This section looks for the number of layers that gives MoTeSe (P6_3mc) a band gap of 0.7 eV, within 0.1 eV. All runs use PBE+D3(BJ) in VASP. Calculations are available only at 1, 2, 3 and 4 layers.

At 1 layer, the first run gives 1.4 eV. The first run used an extreme setting. Its value was too high. Only settings on one side remain. The next run uses 3 layers. It gives 0.2 eV.

Between 1 layer and 3 layers the value passes the target. The next run is placed at 2 layers. It gives 0.7 eV. The tolerance is met. The search took three runs in total.

The runs described above are listed below in the order in which they were made.

```
layers	band gap (eV)
1	1.4
3	0.2
2	0.7
```